Among 14 crystals of space group Pm, we look for one with a band gap of 2.97 eV ± 0.20 eV. Candidates are calculated one by one with PBE in PySCF. Before these calculations, each structure was relaxed with PBEsol. Known beforehand is the mean atomic mass of every candidate:

```
candidate     mean atomic mass (u)
Ga3AlN4                      36.52
Si5Ge2C                      37.21
Si10GeSn                     39.35
Al2In2Sb3As                  90.48
LaBrCl2                      72.43
La2BrCl5                     66.87
GeSnTe2                     111.63
Zr2SiGeO8                    34.26
Al2Ga2Sb3As                  79.20
Si4GeSnN8                    29.70
ScAl2GaN4                    28.08
Cs2Ag4IBrCl4                 87.16
W2Mo2Si5Ge3                  76.49
AlGa2InSb4                   96.04
```

In earlier results for crystals of space group Pm, mean atomic masses and band gaps mostly move in opposite directions. A higher mean atomic mass thus suggests a smaller band gap.

1. For W2Mo2Si5Ge3, the first candidate, the band gap is 0.00 eV.
2. Too low, so next a crystal with a lower mean atomic mass: ScAl2GaN4, at 28.08 u. It gives 3.07 eV.

This crystal meets the target 2.97 eV, and the search ends.